## Matching a target elastic constant C11 among crystals of space group I-4m2

We look for an elastic constant C11 of 130 GPa, within 10 GPa, among 11 crystals of space group I-4m2. Each candidate is calculated in turn with PBEsol in SIESTA. The mean nearest-neighbour distance of each candidate is known from earlier calculations:

| candidate | mean nearest-neighbour distance (Å) |
|---|---|
| ScTaSi2O8 | 1.706 |
| AlGa2P3 | 2.370 |
| In3AsP2 | 2.582 |
| AlIn2P3 | 2.474 |
| Si9Sn | 2.392 |
| AlGa2Sb3 | 2.667 |
| NbAlO4 | 1.934 |
| AlGa2As3 | 2.466 |
| Zn2Cd3TeS4 | 2.463 |
| Al2GaP3 | 2.375 |
| HfNbO4 | 2.039 |

In previous results for crystals of space group I-4m2, the elastic constant C11 is mostly lower when the mean nearest-neighbour distance is larger. That trend guides which candidate to try. Candidate 1 is In3AsP2. The calculation gives 108 GPa. The value falls short, so the next choice is AlIn2P3, with a smaller mean nearest-neighbour distance of 2.474 Å. It comes out at 128 GPa. This crystal is the one that was looked for, so the search stops here.